One of 12 crystals that contain vanadium with a Debye temperature of 405.37 K, within a tolerance of 20.00 K, is sought. The candidates are calculated in turn with PET-OMat-S, using UPET.

Values of the volume per atom are available from earlier calculations for all candidates and are summarised in the following table.

<table>
<tr><th>candidate</th><th>structure</th><th>volume per atom (Å³)</th></tr>
<tr><td>VSnPbC</td><td>P3m1</td><td>21.36</td></tr>
<tr><td>HfTiVN3</td><td>I4mm</td><td>10.24</td></tr>
<tr><td>VW2Si5Ge</td><td>I4mm</td><td>13.71</td></tr>
<tr><td>V2Pd2Si3Ge</td><td>Pm</td><td>14.92</td></tr>
<tr><td>V2Mn2O7</td><td>C2/m</td><td>13.33</td></tr>
<tr><td>VPt8</td><td>I4/mmm</td><td>15.26</td></tr>
<tr><td>VMoSi4</td><td>Cmme</td><td>13.25</td></tr>
<tr><td>Hf3VN4</td><td>Imm2</td><td>10.98</td></tr>
<tr><td>Ti2V2Si3Ge</td><td>Pmmm</td><td>14.21</td></tr>
<tr><td>NbVCN</td><td>P3m1</td><td>10.21</td></tr>
<tr><td>HfVO4</td><td>Cm</td><td>13.59</td></tr>
<tr><td>TiVW2</td><td>P2/m</td><td>15.51</td></tr>
</table>

The selection makes use of the observation, from earlier results for crystals that contain vanadium, that a larger volume per atom is mostly accompanied by a lower Debye temperature.

1. The first candidate is VMoSi4, for which a Debye temperature of 705.12 K is obtained.
2. A crystal with a larger volume per atom is needed because the last value is too high. The choice falls on VSnPbC (volume per atom 21.36 Å³), which gives 231.81 K.
3. This result is too low, so a crystal with a smaller volume per atom is taken next: VPt8, with a volume per atom of 15.26 Å³. It gives 259.08 K.
4. Since the value falls short of the target, a candidate with a smaller volume per atom is chosen, namely V2Mn2O7 (13.33 Å³). The calculation yields 400.55 K.

The result lies within the tolerance of the target, so this is the crystal that was looked for, and the search is concluded after four runs.